### Tuning the band gap of SnO (Cmc2_1) by pressure

This study addressed the pressure required for a band gap of 1.949 eV in SnO (Cmc2_1), within 0.010 eV. The band gap was calculated with HSE06@PBE using GPAW. The calculations were carried out on structures relaxed with PBE+D3(BJ). Only the settings 0, 0.5, 1 and 2 GPa were available for the calculations.

The search began at 2 GPa, which gave 1.745 eV. With the first result too low at an end of the available range, all remaining candidates lay on a single side. 0.5 GPa was tried next and gave 1.886 eV. A linear estimate from the last two runs placed the target near -0.17 GPa. The run at 0 GPa, the closest available setting, yielded 1.949 eV. This value fell within the tolerance, so the search was concluded after three runs.